Calculations with r2SCAN in VASP show at which thickness of a film with (110) faces the band gap of CdO (zinc blende) comes to 1.01 eV, within 0.02 eV. The calculations can be done at 5.4, 7.2, 9 and 10.8 Å only.

A first run at 9 Å gives 0.75 eV.

This lies below the target. To learn which way to go, a second run follows at 5.4 Å. It yields 1.02 eV.

This is close enough to the target of 1.01 eV. The search stops here.